The task is to find a minimum direct gap of 0.599 eV, within 0.090 eV, among 12 crystals of three elements. Candidates are calculated one at a time using r2SCAN+D3(BJ) in the unnamed plane-wave code. The crystal structures had been relaxed with PBE before these calculations.

The table below lists the mean atomic mass of each candidate, which is already known:

| candidate | structure | mean atomic mass (u) |
|---|---|---|
| GaIn2N3 | Cm | 56.90 |
| ZnHg2Te3 | C2 | 141.56 |
| TiSO5 | Pnma | 22.85 |
| Zr3TiO8 | Pmm2 | 37.46 |
| Li2PdO2 | Immm | 30.46 |
| MgZn7O8 | Pm | 38.12 |
| Zn3CdO4 | P3m1 | 46.57 |
| SrCaSn | Pnma | 82.14 |
| Ga3InAs4 | Cm | 77.96 |
| K2BaSi4 | Ima2 | 46.84 |
| ScGaN2 | C2 | 35.67 |
| Ga3InP4 | Cm | 55.99 |

The choice is guided by earlier results for crystals of three elements: where the mean atomic mass is higher, the minimum direct gap is mostly smaller.

The first candidate is ScGaN2, and its minimum direct gap comes out as 2.214 eV.

To bring the value down, the next candidate has a higher mean atomic mass. This is SrCaSn at 82.14 u, giving 0.580 eV.

The result is close enough to 0.599 eV, and this crystal completes the search.